Finding the pressure that gives Sr2IrS2O2 (I4/mmm) a target mean nearest-neighbour distance

At which pressure does the mean nearest-neighbour distance of Sr2IrS2O2 (I4/mmm) come to 2.325 Å, within 0.002 Å? To answer this, PBEsol calculations are run in Quantum ESPRESSO at several settings. No run can be made at settings other than 0, 2.5, 5 and 7.5 GPa.

Starting at 0 GPa, the calculation returns 2.341 Å. So far the value is too high. It is known that pressure usually brings the atoms closer together, and this points to 2.5 GPa as the next setting. The run there returns 2.325 Å. With this result inside the tolerance, the workflow stops, having used two runs in total.